We determine, with PBE+D3(BJ) calculations in VASP, the pressure that brings the lattice parameter c of ReTeS (R3m) to 18.861 Å within 0.040 Å. Calculations are available only at 0, 1.5, 3 and 6 GPa.

At 0 GPa, the first run yields 19.671 Å. So far the value is too high. The next setting, 1.5 GPa, is chosen on the side indicated by the fact that pressure usually shortens the lattice parameters, and it gives 19.383 Å. Drawing a straight line through the last two results gives about 4.2 GPa for the target. We use 3 GPa, the nearest available setting, and obtain 19.171 Å. The last two runs, joined by a straight line, point to about 5.2 GPa. At 6 GPa, the nearest available setting, the result is 18.853 Å. The result lies within the tolerance, so the search stops here.

The table below lists all runs described above, in the order in which they were performed.

| pressure (GPa) | c (Å) |
|---|---|
| 0 | 19.671 |
| 1.5 | 19.383 |
| 3 | 19.171 |
| 6 | 18.853 |